The question here is at which biaxial strain in the (001) plane the mean nearest-neighbour distance of Sc8Al2GaInN12 (P-1) reaches 2.1706 Å, within 0.0020 Å. Calculations with PET-OMat-S in UPET are used to answer it. Within this work, runs are possible at -4.5, -3, -1.5 and 0 % and at no other settings.

At 0 %, the first run yields 2.1867 Å. It is known that stretching a crystal usually moves its atoms apart. With the present value too high, the next run therefore uses −1.5 %, which yields 2.1714 Å. Since this result is close enough to the target of 2.1706 Å, the search ends.